Search over pressure for the target density of HfO2 (P4_2/nmc)

At which pressure does the density of HfO2 (P4_2/nmc) reach 10.673 g/cm³, within 0.040 g/cm³? We answer this with r2SCAN calculations in VASP 6.6.1. The search is limited to the settings 0, 5, 10, 15 and 20 GPa.

The first run, at 20 GPa, gives 11.550 g/cm³. The current result is too high, and pressure raises the density. The next run therefore uses 15 GPa and yields 11.356 g/cm³.

A straight line through the two latest results meets the target near -2.6 GPa, so the next run uses 0 GPa and returns 10.661 g/cm³. The result matches the target of 10.673 g/cm³ within the tolerance, and the search stops after three runs.